Which of the 11 crystals of space group Cmmm reaches a volume per atom of 16.06 Å³, within 0.60 Å³? To answer this, PET-MAD-S 1.6 calculations in UPET are run for one candidate at a time. For every candidate, the known mean atomic mass is given in the following table.

```
candidate   mean atomic mass (u)
ZrTiO4                     33.85
KAl2TlCl8                  48.42
VGaO4                      30.78
SnPb7Se4S4                125.83
Y3AlN4                     43.72
GaIn3Se4                   91.26
CuRh                       83.23
RuWO4                      58.15
HfSnS4                     70.91
Al7Ag                      37.09
HfSn2Pb3S9                 88.40
```

For crystals of space group Cmmm, earlier results point to a link: a higher mean atomic mass usually comes with a larger volume per atom. The search uses this as a guide.

First in line is ZrTiO4, whose volume per atom is 11.62 Å³. The value lies below the target, so the search turns to a higher mean atomic mass and takes KAl2TlCl8, at 48.42 u. This gives 26.00 Å³. Linear estimation from the last two results suggests a mean atomic mass of about 38.35 u. With 37.09 u, Al7Ag is the nearest candidate left. It yields 15.98 Å³. Thus the crystal being looked for is found after three runs.